How the biaxial strain in the (10-10) plane sets the density of IrRu6 (P-3m1)

Using VASP with r2SCAN, we search for the biaxial strain in the (10-10) plane at which the density of IrRu6 (P-3m1) comes to 13.581 g/cm³ within 0.020 g/cm³. Runs are only possible at the following settings: -0.8, 0, +0.8 and +1.6 %.

We start at 0 %, which gives 13.874 g/cm³.

So far the value is too high. Since stretching a crystal usually lowers its density, the next run moves to the side that this points to, with +1.6 %, and gives 13.581 g/cm³. This meets the tolerance, and the search ends here, having taken two runs in total.